**The strain along [111] under uniaxial stress at which TaZn2 (cubic Laves) reaches the density I was after**

At which strain along [111] under uniaxial stress does the density of TaZn2 (cubic Laves) come to 11.910 g/cm³, within 0.006 g/cm³? I tried to answer this with r2SCAN+SOC calculations in the unnamed plane-wave code. I could only run the calculations at -1, -0.5, 0, +0.5 and +1 %, so the answer has to come from those settings.

At 0 %, the result is 11.879 g/cm³. So far the value was too low. It is well established that stretching a crystal usually lowers its density, so the next setting to try was -0.5 %, and it gave 11.910 g/cm³. This falls within the tolerance, and I stopped there.